This section finds the biaxial strain in the (010) plane at which WMoO6 (Pmn2_1) has a minimum direct gap of 2.791 eV, within 0.020 eV. The runs use r2SCAN+rVV10 in VASP. The available runs are limited to -1, 0, +1 and +2 %.

Starting at 0 %, the value is 2.612 eV. The result is too low, but one run cannot show which way to move. A second run at -1 % gives 2.433 eV. By a linear estimate from the last two runs, the target lies at about +1.0 %. The next run is at +1 %, the closest setting. It gives 2.722 eV.

The last step went the right way, but not far enough. The next run is at +2 %, further on. It gives 2.796 eV. With this, the target is reached. Four runs were needed in total. Interpolating between the runs gives about +1.93 % for exactly 2.791 eV.